# The band gap of BiFeO3 (R3c) as a function of biaxial strain in the (10-10) plane

For BiFeO3 (R3c), the band gap depends on the biaxial strain in the (10-10) plane. We look for the setting that gives 0.92 eV, within 0.01 eV, using PBEsol in the unnamed code. The available settings are limited to -2, -1, 0, +1 and +2 %. Other settings cannot be computed.

A first calculation at −1 % gives 0.80 eV.

That is too low. One run does not show which way to go, so a second run follows at +1 %. It gives 0.89 eV.

A straight line through the last two runs reaches the target at about +1.7 %. The nearest available setting is +2 %, which gives 0.92 eV.

This meets the target of 0.92 eV within the tolerance. The search took three runs.